# Finding the pressure that gives TaC (rock salt) the wanted density

I looked for the pressure that brings the density of TaC (rock salt) to 14.86 g/cm³, within 0.04 g/cm³, using PBEsol in the unnamed plane-wave code. We can only run at -2, -1, 0, 0.9, 2.1, 4.5, 9, 15, 22.5 and 30 GPa, which means the closest match among those is the best we can report.

At 0 GPa, the first calculation comes out at 14.64 g/cm³. The value so far is too low. Since pressure raises the density, the next setting to try is 0.9 GPa, which gave 14.68 g/cm³. The linear estimate from the last two runs is about 4.95 GPa. I used the nearest available setting, 4.5 GPa, and got 14.83 g/cm³. Good enough, as it's inside the tolerance, and the search ends there.